The aim here is to find the thickness of a film with (0001) faces that gives RbMo3Te3 (P6_3/m) a mean nearest-neighbour distance of 2.7857 Å within 0.0020 Å. All calculations were done with PBEsol in GPAW 26.7.0. Only 4.6, 6.9, 9.1 and 11.4 Å can be used as settings.

Starting at 4.6 Å, I obtain 2.7731 Å.

The value from the first run, taken at an end of the range, was too low. The settings left to try all lie on the same side of it. Of these, 6.9 Å is next, with a result of 2.7850 Å.

This run, at 6.9 Å with 2.7850 Å, satisfies the target, and I stopped the search after two runs.